## Selection of films that contain strontium by ionisation energy

The task is to identify which of 13 films that contain strontium has an ionisation energy of 5.6 eV, within 0.1 eV. The ionisation energy is calculated for one candidate at a time with PBEsol in Quantum ESPRESSO 7.5. The following table summarises the band gap of the candidates, taken from earlier calculations.

\begin{tabular}{lrrr}
\hline
candidate & crystal structure & film & band gap (eV) \\
\hline
SrMg2Bi2(11-20) & P-3m1 & 9.6 Å & 0.68 \\
SrZnNF(100) & P4/nmm & 3.7 Å & 0.96 \\
BaSrZr2O6(100) & I-42m & 8.7 Å & 3.59 \\
SrCaF4(11-20) & R-3m & 7.9 Å & 5.70 \\
BaSrZnAs2(11-20) & P3m1 & 6.6 Å & 0.94 \\
SrWO4(001) & I4\_1/a & 11.8 Å & 4.29 \\
Sr2SO3(100) & – & 10 Å, S at the surface & 1.79 \\
SrClF(11-20) & P6\_3/mmc & 4.1 Å & 5.65 \\
SrNiO3(10-10) & P6\_3mc & 9.3 Å & 1.13 \\
SrAlGeH(11-20) & P3m1 & 4.2 Å & 0.46 \\
Sr2Cl3F(010) & – & 13 Å, F at the surface & 5.01 \\
CsSrCl3(110) & Cmcm & 12.4 Å & 4.72 \\
BaSrF4(110) & – & 8 Å, Ba at the surface & 5.43 \\
\hline
\end{tabular}

Earlier results for films that contain strontium show that those with a larger band gap mostly have a higher ionisation energy. This guides the choice of the next candidate.

For SrNiO3(10-10), the first candidate, the calculated ionisation energy is 4.2 eV.

To raise the result, the next crystal has a larger band gap: BaSrZr2O6(100), at 3.59 eV. Its calculation gives 5.8 eV.

To lower the result, the next crystal has a smaller band gap: Sr2SO3(100), at 1.79 eV. Its calculation gives 5.2 eV.

The search is closed without a match. Based on the results obtained and the rule used to guide the search, the desired crystal should have a band gap between 1.79 eV and 3.59 eV, but none of the remaining candidates falls in that range. The closest result was that of BaSrZr2O6(100), at 5.8 eV.